At what share of In replaced by Ga does the volume per atom of InAs (zinc blende) come to 23.90 Å³, within 0.30 Å³? To answer this, we carried out PET-OMAD-S calculations with UPET 0.3.1. The setting can take only the values 0, 25, 50, 75 and 100 %, and no other values were available for the calculations.

We started at 25 %, which gives 26.82 Å³. This lies above the target. To learn in which direction the value changes, a second run was made at 50 %, giving 25.42 Å³. The linear estimate based on the last two runs is about 77 %. At 75 %, the nearest setting available, the result is 24.07 Å³. This is within the tolerance, so the search is complete.